Finding a suitable defect formation energy among point defects in crystals that contain titanium

Among 11 point defects in crystals that contain titanium, the aim was to find one with a defect formation energy of 2.74 eV, within 0.10 eV. Each candidate was calculated separately with MACE-MPA-0 in MACE 0.3.16.

The following table gives the outward shift of the neighbours of the candidates, which had been calculated earlier.

| candidate | crystal structure | defect | mean outward shift of neighbours (Å) |
|---|---|---|---|
| Ba2TiNbO6 | P4/mmm | Ba vacancy, cell of 29 atoms | 0.04 |
| Hf2TiC2N | I4mm | N vacancy, cell of 29 atoms | 0.07 |
| ZrTi3O8 | P2 | Ti vacancy (site 1 of 3), cell of 23 atoms | 0.16 |
| BaSrTi2O6 | Amm2 | O vacancy (site 2 of 4), cell of 29 atoms | 0.13 |
| Ti2NbCN2 | P3m1 | C vacancy, cell of 23 atoms | 0.06 |
| TiSi2 | Cmcm | Ti vacancy, cell of 29 atoms | −0.11 |
| TiPN3 | Amm2 | N vacancy (next to 1 P), cell of 29 atoms | −0.18 |
| TiNbN2 | P-6m2 | Ti vacancy, cell of 35 atoms | 0.06 |
| Ti3Co3SiGe2 | P-6 | Ti vacancy, cell of 26 atoms | −0.03 |
| Hf4Ti2SiGeO16 | P-4m2 | Ti-on-Hf antisite (site 1 of 3), cell of 24 atoms | −0.01 |
| TiSiC2 | Cm | Si vacancy (site 4 of 5), cell of 39 atoms | 0.74 |

For point defects in crystals that contain titanium, earlier results had shown that a larger outward shift of the neighbours mostly went with a higher defect formation energy. The next candidate was chosen with this in mind.

The first candidate was the Ti vacancy in TiNbN2, with a calculated defect formation energy of 3.31 eV. Since the result was above the target, I moved to a smaller outward shift of the neighbours and took the Ba vacancy in Ba2TiNbO6 (0.04 Å). This gave 2.90 eV. To bring the value down, a candidate with a smaller outward shift of the neighbours was needed. The choice was the Ti-on-Hf antisite in Hf4Ti2SiGeO16, at −0.01 Å, and its result was 3.08 eV. The result for the Ti-on-Hf antisite in Hf4Ti2SiGeO16 moved away from the target, against the rule of thumb, which showed that the outward shift of the neighbours was not all that mattered. The search continued. Because the result was too high, the search turned to a smaller outward shift of the neighbours. The Ti vacancy in Ti3Co3SiGe2, with an outward shift of the neighbours of −0.03 Å, gave 2.68 eV. Since this was close enough to 2.74 eV, this crystal was the one looked for and the search ended after four runs.